### Selecting from single layers that contain bromine by in-plane Young's modulus

Which of the 8 single layers that contain bromine reaches an in-plane Young's modulus of 24.94 N/m, within 0.70 N/m, follows from calculations with MACE-MPA-0 in MACE, run for one candidate at a time. Each candidate already has a calculated mean nearest-neighbour distance from earlier work, listed here:

| candidate | mean nearest-neighbour distance (Å) |
|---|---|
| MnBr2 | 2.72 |
| CoBr2 | 2.61 |
| PdBr2 | 2.67 |
| NiBr2 | 2.56 |
| ZnBr2 | 2.66 |
| CrGaS2Br2 | 2.46 |
| FeBr2 | 2.64 |
| InBiPBr | 2.86 |

In earlier results for single layers that contain bromine, the in-plane Young's modulus is mostly lower when the mean nearest-neighbour distance is larger. The candidates are chosen with this in mind. The first candidate is PdBr2. Its in-plane Young's modulus is 26.76 N/m. Too high. A candidate with a larger mean nearest-neighbour distance follows, namely MnBr2 at 2.72 Å, and yields 25.37 N/m. This matches the target of 24.94 N/m, and the search ends after two runs.